Aim: find among 12 films with (110) faces one whose band gap is 2.438 eV, within 0.200 eV. Candidates are run one by one with r2SCAN+rVV10 in the unnamed plane-wave code.

From earlier work, the mean nearest-neighbour distance of each candidate is as follows.

| candidate | crystal structure | film | mean nearest-neighbour distance (Å) |
|---|---|---|---|
| PbSe(110) | rock salt | 6.6 Å | 3.00 |
| BP(110) | zinc blende | 6.4 Å | 1.91 |
| ScN(110) | zinc blende | 10.3 Å | 2.06 |
| MgZnTe2(110) | I-42d | 11.1 Å | 2.64 |
| MgSc(110) | CsCl type | 7.6 Å | 3.06 |
| ScInN2(110) | P4/mmm | 11.4 Å | 2.24 |
| LaNiBi(110) | half-Heusler | 11.7 Å | 2.70 |
| Cs2SiF6(110) | Fm-3m | 12.5 Å | 2.00 |
| Y2Si2O7(110) | C2/m | 16.1 Å | 1.73 |
| SiGeO4(110) | I4_1md | 8.6 Å | 1.76 |
| Cs2PtI2Br4(110) | – | 8 Å, I at the surface | 2.80 |
| SrGeF6(110) | Fm-3m | 8.9 Å | 1.87 |

As a guide: in earlier results for films with (110) faces, a larger mean nearest-neighbour distance usually came with a smaller band gap. The calculation for PbSe(110), the first candidate, gives 0.000 eV. As the result is below the target, the next candidate should have a smaller mean nearest-neighbour distance. MgZnTe2(110), at 2.64 Å, comes out at 2.495 eV. This is within tolerance, so the answer is MgZnTe2(110), with 2.495 eV against a target of 2.438 eV. In all, two runs were needed.